Searching films with (11-20) faces that contain fluorine for a given ionisation energy

Our target is an ionisation energy of 9.2 eV, within 0.2 eV, among 12 films with (11-20) faces that contain fluorine. The ionisation energy is calculated one crystal at a time with PBE in VASP 6.6.1.

From earlier calculations we already know the mean nearest-neighbour distance of each candidate:

```
candidate       crystal structure    film  mean nearest-neighbour distance (Å)
CsBiF6(11-20)                 R-3   8.2 Å                               2.1661
NaBiF4(11-20)                R-3m   8.2 Å                               2.2625
BaSrF4(11-20)                R-3m   4.3 Å                               2.4553
NaInF4(11-20)                R-3m   7.8 Å                               2.1394
LuF3(11-20)                 P-3m1   3.9 Å                               2.1296
RbAsF6(11-20)                 R-3  11.7 Å                               1.9307
KCaCO3F(11-20)              P-6m2  12.9 Å                               1.7855
NaYF4(11-20)                 R-3m   7.9 Å                               2.2090
CsLaNF(11-20)                 R3m   3.9 Å                               2.4297
CsSbF6(11-20)                 R-3   4.1 Å                               2.0599
CaClF(11-20)             P6_3/mmc   5.9 Å                               2.3808
CsRbF2(11-20)                R-3m   6.3 Å                               2.8613
```

For films with (11-20) faces that contain fluorine, earlier results suggest a simple rule: a larger mean nearest-neighbour distance mostly means a lower ionisation energy. We follow it here.

The first candidate, CsLaNF(11-20), comes out at 2.2 eV. Since the result is below the target, we pick RbAsF6(11-20), with a smaller mean nearest-neighbour distance of 1.9307 Å. Result: 9.4 eV. That is within the tolerance, so the search is over.